Using VASP at the r2SCAN level, we calculate the mean nearest-neighbour distance of 11 crystals of three elements one at a time until a value of 1.942 Å, within 0.030 Å, is found. The table below lists the previously known mean atomic mass of each candidate.

<table>
<tr><th>candidate</th><th>structure</th><th>mean atomic mass (u)</th></tr>
<tr><td>WSnO5</td><td>Pmn2_1</td><td>54.65</td></tr>
<tr><td>Ru3SiGe4</td><td>P3m1</td><td>77.73</td></tr>
<tr><td>CsScSe2</td><td>R-3m</td><td>83.95</td></tr>
<tr><td>MgSnN2</td><td>I-42d</td><td>42.76</td></tr>
<tr><td>LiNbS3</td><td>R3c</td><td>39.21</td></tr>
<tr><td>Nb6GaSn</td><td>Pm-3</td><td>93.23</td></tr>
<tr><td>ZrTi2N3</td><td>C2/m</td><td>38.16</td></tr>
<tr><td>ZnSiO3</td><td>R32</td><td>28.29</td></tr>
<tr><td>TaBiO4</td><td>I4_1/amd</td><td>75.65</td></tr>
<tr><td>LuGaO3</td><td>P6_3/mmc</td><td>58.54</td></tr>
<tr><td>Li5SbO5</td><td>C2/m</td><td>21.50</td></tr>
</table>

The choice of candidates is guided by the observation, from earlier results for crystals of three elements, that a higher mean atomic mass tends to coincide with a larger mean nearest-neighbour distance.

1. The search starts with Ru3SiGe4, yielding 2.427 Å.
2. The result is above the target, so LiNbS3, with a lower mean atomic mass of 39.21 u, is calculated next and gives 2.347 Å.
3. As this exceeds the target, a crystal with a lower mean atomic mass is chosen next: Li5SbO5, with 21.50 u, which gives 1.960 Å.

This crystal therefore meets the criterion of 1.942 Å, and the search concludes after three runs.